Using VASP with r2SCAN, several runs were made to find the biaxial strain in the (010) plane at which Fe2NiPt (Pmm2) has a Fermi velocity of 3.25 ×10⁵ m/s, allowing a difference of 0.01 ×10⁵ m/s. The crystal structures used here had been relaxed beforehand with a different method, PBEsol. Only a fixed set of settings is available for the runs, namely -1.5, -1, -0.5 and 0 %.

At -1 %, the first calculation gives 3.34 ×10⁵ m/s. Because the result is too high and the direction is not yet known, a second run is made at -0.5 %. This gives 3.25 ×10⁵ m/s. The result is within the tolerance, so the search is complete after two runs.